At what pressure does the lattice parameter b of Li4GeCO6 (C2) come to 5.15 Å, within 0.01 Å? Calculations with r2SCAN in VASP 6.6.1 answer this. The available settings are limited to 0, 8, 12 and 16 GPa.

Our first try is at 0 GPa, which gives 5.32 Å. Our current value is too high, and pressure usually shortens the lattice parameters. The search therefore moves to 8 GPa, which gives 5.23 Å. A linear estimate from the last two runs points to about 15.1 GPa. The nearest setting we can use is 16 GPa, and it gives 5.15 Å. The result is close enough to the target, so we are done after three runs.